Strain along [110] under uniaxial stress and the volume per atom of TiAl3 (Cu3Au type)

Calculations with revTPSS in VASP are used to find the strain along [110] under uniaxial stress at which TiAl3 (Cu3Au type) attains a volume per atom of 15.26 Å³, to within 0.02 Å³. Calculations are available only at the settings -3, -2, -1 and 0 %.

The opening run is made at 0 % and gives 15.41 Å³. The value obtained so far is too high. Since stretching a crystal usually gives it more volume, the next run uses -2 %, which gives 15.23 Å³. With the target bracketed by -2 % and 0 %, the search continues at -1 %, where the result is 15.32 Å³. No available setting meets the target within the tolerance. The target of 15.26 Å³ lies between the results for the neighbouring settings -2 % and -1 %, but neither result is close enough. The nearest is -2 %, with 15.23 Å³, and a linear interpolation between the two reaches the target at about -1.7 %.

The following table gives all runs in the order in which they were carried out.

```
strain (%),volume per atom (Å³)
0,15.41
-2,15.23
-1,15.32
```